Among 11 bismuth-doped crystals, one with a maximum gap near the Fermi level of 1.4 eV to within 0.1 eV is sought. Candidates are calculated one after another, using r2SCAN+rVV10 in the unnamed plane-wave code. The change in volume per atom of each candidate is known from earlier calculations and is listed below.

| candidate | crystal structure | defect | change in volume (%) |
|---|---|---|---|
| SrSnB2O6 | R-3 | Bi-doped, cell of 40 atoms | 2.6 |
| WMo3Te7S | Cm | Bi-doped, cell of 48 atoms | 0.1 |
| Mg2ZnCdO4 | Amm2 | Bi-doped, cell of 32 atoms | 0.8 |
| Ge4Sb2Te7 | R-3m | Bi-doped, cell of 52 atoms | -0.3 |
| NaSnP | P6_3mc | Bi-doped, cell of 24 atoms | 1.5 |
| TiZnO3 | R3c | Bi-doped, cell of 40 atoms | 3.3 |
| SrSc2O4 | Cmcm | Bi-doped, cell of 42 atoms | 2.5 |
| Li2TiF6 | P4_2/mnm | Bi-doped, cell of 36 atoms | 4.4 |
| In2O3 | R-3c | Bi-doped, cell of 40 atoms | 1.6 |
| MnAl2O4 | spinel | Bi-doped, cell of 56 atoms | 2.5 |
| Zn3Al2Se6 | R3 | Bi-doped, cell of 44 atoms | 1.5 |

Within bismuth-doped crystals, earlier results associate a larger change in volume per atom mostly with a larger maximum gap near the Fermi level, which guides the choice.

The search begins with Bi-doped Li2TiF6, which gives 2.0 eV. This is above the target, so a crystal with a smaller change in volume per atom is taken next: Bi-doped TiZnO3, with a change in volume per atom of 3.3 %. It gives 1.4 eV. This meets the target: Bi-doped TiZnO3 gives 1.4 eV, after two runs.